Finding the shear strain between [001] and [010] that gives Al4As3P (Amm2) the wanted minimum direct gap

The aim is to locate the shear strain between [001] and [010] for which Al4As3P (Amm2) has a minimum direct gap of 1.85 eV, accurate to 0.01 eV, and GPAW 26.7.0 calculations at the HSE06@PBE level serve this purpose. All crystals were first relaxed at the PBEsol level, and these structures were then used throughout. Only the settings 0, +1.8, +3.6 and +5.4 % are accessible to the calculations, which restricts the comparison to these points.

The search begins at 0 %, where the result is 2.09 eV. A value that is too high at the very end of the range leaves only the settings on one side to be tried, and the search accordingly moved to +1.8 %, where the result was 2.02 eV. A straight line through the last two runs reaches the target at about +6.2 %, and the nearest available setting, +5.4 %, gives 1.85 eV. Since this meets the target of 1.85 eV within the tolerance, the search ended here, having required three runs in all.